### Sheets that contain carbon: identification of a crystal with a specified band gap

Target: a band gap of 1.760 eV within 0.070 eV, among 12 sheets that contain carbon. Each candidate was calculated individually with r2SCAN using GPAW.

The mean nearest-neighbour distance of each candidate, taken from earlier calculations, is listed below.

| candidate | mean nearest-neighbour distance (Å) |
|---|---|
| BeSiSeC | 1.9402 |
| Si5C3 | 1.8540 |
| ScBCO | 1.8248 |
| V3GaIn2Ge3C3 | 2.2819 |
| AlBCO | 1.7073 |
| Sc4CCl4O | 2.3922 |
| GaBCO | 1.7671 |
| InBCO | 1.8789 |
| BeSiCS | 1.8923 |
| Nb2CO2 | 2.1078 |
| BeSiTeC | 2.0196 |
| V3Ga2InGe3C3 | 2.2605 |

The choice of candidates relied on earlier results for sheets that contain carbon, in which the band gap is mostly smaller where the mean nearest-neighbour distance is larger.

For Sc4CCl4O, the first candidate, the calculated band gap is 0.000 eV. To raise the result, a candidate with a smaller mean nearest-neighbour distance was selected: Si5C3, with 1.8540 Å. It gives 1.661 eV. A straight line through the last two results puts the target at a mean nearest-neighbour distance of about 1.8219 Å. Of the remaining candidates, ScBCO (1.8248 Å) comes nearest and gives 0.641 eV. ScBCO moved the result away from the target. The mean nearest-neighbour distance thus does not fully govern the outcome, and the search was continued. Since the value falls short of the target, AlBCO was taken next because of its smaller mean nearest-neighbour distance of 1.7073 Å. The result is 1.724 eV. The result matches the target of 1.760 eV within the tolerance, so this is the crystal sought.